Formation energy as a selection criterion for crystals that contain germanium

This entry seeks a crystal with a formation energy of -0.43 eV/atom, within 0.10 eV/atom, among 11 crystals that contain germanium. Each candidate is calculated in turn with PBEsol, using VASP. The volume per atom of each candidate is known from earlier calculations and is listed below.

```
candidate             volume per atom (Å³)
GePb6C (Pm)                           27.6
Ge7Sn8C (F-43m)                       26.8
MgIn2GeO6 (P4/mmm)                    10.8
SiGe3O8 (P2/m)                         9.0
Si3Ge2PbN8 (Pm)                       12.1
ZrGe3O8 (Pmmm)                        10.4
GeSn3C2 (I-4m2)                       19.6
Ge2Sn (antifluorite)                  24.7
GeSnTe2 (P2/m)                        28.4
NbFe6Ge6 (P6/mmm)                     12.8
Ti5NiSi3Ge3 (Imm2)                    14.7
```

For crystals that contain germanium, earlier calculations indicate that the formation energy is mostly higher where the volume per atom is larger. The selection of candidates follows this trend.

1. The first candidate is GeSn3C2, with a formation energy of 0.71 eV/atom.
2. The result exceeds the target. The next candidate is therefore MgIn2GeO6, whose volume per atom is smaller at 10.8 Å³, and it yields -1.36 eV/atom.
3. A straight line through the last two results puts the target at a volume per atom of about 14.8 Å³. Of the candidates left, Ti5NiSi3Ge3 comes nearest (14.7 Å³), and it gives -0.45 eV/atom.

As the value meets the target of -0.43 eV/atom within the tolerance, the search ends with this crystal.